The aim is to identify, among 14 crystals that contain tin, one with a minimum direct gap of 1.40 eV within 0.09 eV, and to this end the candidates are calculated one at a time with LDA in SIESTA 5.4.2.

For each of the candidates, the volume per atom is known from previous calculations, as summarised in the table that follows.

```
candidate                  volume per atom (Å³)
CdSnO3 (R-3)                             12.707
Ti2SnPb3O9 (Cmmm)                        12.379
ScSnSe2I (I-4m2)                         31.878
Zn2SiSnP4 (I-4)                          20.120
SnSO (P-4m2)                             17.779
SnC (wurtzite)                           15.792
CaSnO3 (cubic perovskite)                12.851
Sr2HfSnO6 (P4/mmm)                       13.343
WSnO5 (Pm)                               12.932
ZrSn3O6 (P4/mmm)                         13.521
TaSn2SbO6 (I4/m)                         13.850
TiSnO4 (I-4m2)                           12.593
SnPbO3 (Amm2)                            13.697
ScAuSn (half-Heusler)                    21.513
```

Earlier results for crystals that contain tin show that those with a larger volume per atom mostly have a smaller minimum direct gap, and this trend guides the choice of candidates.

The search begins with CaSnO3, whose minimum direct gap comes out as 2.50 eV. Because the value exceeds the target, Zn2SiSnP4 is tried next, since its volume per atom of 20.120 Å³ is larger. It returns 1.43 eV. With this result, the crystal in question is identified as the one that was sought, after two runs in total.